The target is a band gap of 2.705 eV within 0.200 eV. Candidates are 9 crystals of two elements, calculated successively with mBJ in VASP 6.6.1. The underlying crystal structures were obtained by relaxation with HSE06.

For guidance, the mean atomic mass of each candidate is listed:

```
candidate    structure  mean atomic mass (u)
GeSe2            I-42d                    77
SnS2             I-42d                    61
RuSi             P2_13                    65
BeS           P4_2/mnm                    21
In2O3             R-3c                    56
MgO2              Pa-3                    19
CdS           wurtzite                    72
BeO           P4_2/mnm                    13
BP         zinc blende                    21
```

Earlier results for crystals of two elements show that a higher mean atomic mass mostly goes with a smaller band gap, which guides the choice.

The calculation begins with BeO and yields 9.378 eV. To lower the result, the next candidate has a higher mean atomic mass: GeSe2 at 77 u, yielding 2.455 eV. Linear estimation suggests a mean atomic mass of about 75 u. Among those left, CdS (72 u) is closest, with a result of 2.691 eV. This crystal meets the target of 2.705 eV, ending the search after three runs.